## Finding the share of Rh replaced by Ru at which ScRh (CsCl type) attains a chosen volume per atom

At what share of Rh replaced by Ru does ScRh (CsCl type) reach a volume per atom of 16.125 Å³, within 0.010 Å³? I addressed this with a series of PET-OMAD-S calculations in UPET. Calculations can be carried out only at the following settings: 0, 33.3, 66.7 and 100 %.

The initial calculation at 100 % resulted in 15.838 Å³. My first run, at an end of the range of settings, fell short of the target. With every remaining setting on one side of it, I continued with 66.7 % and obtained 15.906 Å³. Since the change was in the right direction but too small, I pushed further, to 0 %, and found 16.127 Å³. The result agrees with the target within the tolerance, and the search was complete after three runs.